Tuning the minimum direct gap of BaTi2PbO6 (Amm2) by varying the pressure

The aim of this part was to find the pressure at which the minimum direct gap of BaTi2PbO6 (Amm2) reached 2.165 eV, within 0.030 eV. To answer this, calculations were run with PBEsol in VASP 6.6.1. Runs were possible only at the settings 0, 5, 10 and 20 GPa, so the calculations were limited to these values.

The first setting tried was 0 GPa, and the result was 2.391 eV. Since the first run had been at the end of the available settings and its value was too high, the remaining candidates all lay on one side. Running 5 GPa next gave 2.161 eV. The result was within the tolerance, and the search ended here after two runs.